**Finding the biaxial strain in the (0001) plane at which TaNb5C6 (P-6) reaches a target volume per atom**

This workflow looks for the biaxial strain in the (0001) plane that brings the volume per atom of TaNb5C6 (P-6) to 12.18 Å³, allowing a deviation of 0.03 Å³, and answers the question with PBEsol calculations in VASP 6.6.1. No runs can be made between the listed settings, which are -2, -1, 0, +1 and +2 %.

The search begins at 0 %, where the calculation gives 11.92 Å³. The latest result is too low. The next setting is taken from the side indicated by the fact that stretching a crystal usually gives it more volume, so the search proceeds to +1 %, where the value is 12.06 Å³. A straight line through the last two runs reaches the target at about +1.9 %. The nearest available setting is +2 %, which gives 12.20 Å³. The value is close enough to the target, and the workflow ends the search at this point.

For reference, the runs described so far are listed below in the order in which they were performed.

```
strain (%),volume per atom (Å³)
0,11.92
1,12.06
2,12.20
```